The biaxial strain in the (10-10) plane at which the density of Ga2BAs3 (P3m1) reaches 5.11 g/cm³, within 0.01 g/cm³, is sought here by calculations with PET-MAD-S 1.6 in UPET 0.3.1. The settings considered here are restricted to 0, +1.2, +2.4 and +3.6 %.

A first calculation at 0 % gives 5.29 g/cm³. It is known that stretching a crystal usually lowers its density. With the current value too high, the calculation was therefore repeated at +2.4 %, which yielded 5.11 g/cm³. This lies within the tolerance, and the search was concluded after two runs.